To find the strain along [110] under uniaxial stress at which CdPbF4 (P4/mmm) had a density of 6.909 g/cm³, within 0.007 g/cm³, a series of PBE calculations was run in GPAW. Only the settings -1.5, 0, +1.5 and +3 % were available for the runs.

The first value obtained, at 0 %, was 7.000 g/cm³. The result up to this point had been too high. As stretching a crystal usually lowers its density, +1.5 % lay on the side that should correct this, and it gave 6.955 g/cm³. A linear estimate from the last two runs put the target at about +3.0 %, so the next run was made at the nearest available setting, +3 %. It gave 6.911 g/cm³. This was within the tolerance, and the search ended there.